Picking out one of the crystals of the Cu3Au type by its density

The task is to pick, from 10 crystals of the Cu3Au type, one with a density of 5.32 g/cm³, allowing 0.50 g/cm³ either way. The density of each candidate is calculated with rev-vdW-DF2 in VASP 6.6.1, one at a time. We do not need to calculate the mean atomic mass, because it is already known for all candidates, and the table lists it.

\begin{tabular}{lr}
\hline
candidate & mean atomic mass (u) \\
\hline
Pd3Pt & 128.59 \\
FeCo3 & 58.16 \\
LiAl3 & 21.97 \\
Pd3Sn & 109.49 \\
Zn3Mo & 73.02 \\
YGa3 & 74.52 \\
MnCo3 & 57.93 \\
FePt3 & 160.27 \\
MnPt3 & 160.04 \\
LaZn3 & 83.76 \\
\hline
\end{tabular}

A useful guide here comes from earlier results for crystals of the Cu3Au type. In these, a higher mean atomic mass is mostly found together with a higher density, and we chose candidates accordingly.

We start with Pd3Sn. Its density is 11.30 g/cm³. This is too high, so we next take a crystal with a lower mean atomic mass: MnCo3, whose mean atomic mass is 57.93 u. It gives 9.31 g/cm³. That is too high. The next candidate should have a lower mean atomic mass, so we choose LiAl3, with 21.97 u, and obtain 2.24 g/cm³. After three runs, the search ends without a match. The results so far and the rule that guided the search indicate that the crystal we want should have a mean atomic mass between 21.97 u and 57.93 u. None of the candidates left untried falls in that range, however. The closest result came from LiAl3, at 2.24 g/cm³.